# Dependence of the density of AlGa3In2N6 (P31m) on strain along [1-100] under uniaxial stress

Calculations with PET-OMat-S+D3(BJ), performed in UPET 0.3.1, were used to establish at which strain along [1-100] under uniaxial stress the density of AlGa3In2N6 (P31m) came to 6.108 g/cm³ within a tolerance of 0.010 g/cm³. Only the settings -3, -1.5, 0, +1.5 and +3 % were accessible to the calculations.

The search began at 0 %, where the result was 6.032 g/cm³.

The current value was too low, and because stretching a crystal usually lowers its density, the search turned to the side this implied. At −3 % the result was 6.126 g/cm³.

Since the target fell between the values at −3 % and 0 %, an intermediate setting, −1.5 %, was chosen next. The result was 6.077 g/cm³.

The search therefore found no suitable setting. Of the two neighbouring settings −3 % and −1.5 %, whose results lay on either side of the target of 6.108 g/cm³, −3 % was closer, with 6.126 g/cm³. Linear interpolation gave an estimate of about −2.4 %.